**Search for the biaxial strain in its plane that gives CdPSe3 (single layer) a target electron affinity**

The question is at which biaxial strain in its plane the electron affinity of CdPSe3 (single layer) reaches 4.423 eV, within 0.030 eV. Calculations with PBEsol in GPAW 26.7.0 answer it. Runs are possible only at the following settings: 0, +1, +2 and +4 %.

A first run at +4 % gives 4.777 eV. Step one took the extreme setting. The value came out too high. This leaves settings on a single side. +1 % is chosen next. The result is 4.339 eV. A linear estimate from the last two runs gives about +1.6 %. The closest setting available is +2 %. The run there gives 4.487 eV. The search ends without a match. The target, 4.423 eV, falls between the results for +1 % and +2 %. These two settings are adjacent. Neither lies within the tolerance. The best result is 4.487 eV, obtained with +2 %. Interpolating linearly gives about +1.6 %.